Search among films with (11-20) faces for a given surface energy

I want to find which of the 11 films with (11-20) faces reaches a surface energy of 2.0 J/m², within 0.1 J/m². To answer this I calculate one candidate at a time with LDA in Quantum ESPRESSO. The candidates and their mean nearest-neighbour distances, taken from earlier calculations, are listed below.

```
candidate,crystal structure,film,mean nearest-neighbour distance (Å)
CdHgSeS(11-20),P3m1,8.4 Å,2.49
GaAl3As4(11-20),R3m,10.0 Å,2.42
LiGaO2(11-20),R-3m,4.3 Å,1.87
AlInSbAs(11-20),P3m1,6.4 Å,2.54
Al2CO(11-20),P-6m2,5.1 Å,1.92
K2ICl(11-20),R-3m,9.1 Å,3.06
SrPtAs(11-20),P6_3/mmc,8.4 Å,2.62
YCoO3(11-20),R-3c,5.3 Å,1.91
ZnCdSe2(11-20),R3m,4.1 Å,2.39
ScGaN2(11-20),R-3m,6.2 Å,1.97
NiPd(11-20),R-3m,7.9 Å,2.46
```

Earlier results for films with (11-20) faces show that those with a larger mean nearest-neighbour distance mostly have a lower surface energy. This relation guides the choice among the candidates. For ZnCdSe2(11-20), the first candidate, I get 0.4 J/m². That is too low, so the next candidate should have a smaller mean nearest-neighbour distance. I chose LiGaO2(11-20), whose mean nearest-neighbour distance is 1.87 Å. It gives 2.0 J/m². That is within tolerance of the target, so this is the crystal the search was for.